# Matching a wanted maximum zone-centre phonon frequency without LO shift within a set of crystals that contain tellurium

The target is a maximum zone-centre phonon frequency without LO shift of 942.1 cm⁻¹, within 10.0 cm⁻¹. There are 10 crystals that contain tellurium to choose from. Each is calculated in turn with SevenNet-l3i5 in SevenNet. Earlier calculations give the bulk modulus of each candidate. The table lists these values.

| candidate | structure | bulk modulus (GPa) |
|---|---|---|
| Eu2TeSe | R-3m | 29 |
| Hg5Te4Se | I-4m2 | 35 |
| Sc2Ge3Te3Se3 | C2/m | 44 |
| MoTeO6 | P2_1/m | 141 |
| Sc6GaTe2 | P-62m | 72 |
| CdHg2Te2Se | I-4m2 | 37 |
| Zn3Te2S | I-4m2 | 52 |
| La4Te3N2 | Pnnm | 47 |
| Gd2TeSe | R-3m | 60 |
| Zn4Te2SeS | Cm | 53 |

Earlier results for crystals that contain tellurium show a trend. Those with a higher bulk modulus mostly have a higher maximum zone-centre phonon frequency without LO shift. We use this to guide the choice.

We start with CdHg2Te2Se, which gives 144.0 cm⁻¹. The result is below the target. The next choice is MoTeO6, with a higher bulk modulus of 141 GPa. It gives 940.2 cm⁻¹. This matches the target of 942.1 cm⁻¹. The search stops with this crystal.